Aim: find the strain along [0001] under uniaxial stress at which PbClF (P6_3/mmc) has a birefringence of 0.005, within 0.001, using PBE in Quantum ESPRESSO 7.5. Runs are possible only at -1, -0.5, 0, +0.5 and +1 %.

A first run at +0.5 % yields 0.002. This is below the target. With a single run the direction is unclear, so -0.5 % is tried next: -0.004. From the last two runs, a straight line points to about +1.00 %. Running at the nearest setting, +1 %, gives 0.005. The target, 0.005, is reached within tolerance, so the search ends here after three runs.

In order of execution, the runs described above were:

```
strain (%),"birefringence, extraordinary less ordinary index"
0.5,0.002
-0.5,-0.004
1,0.005
```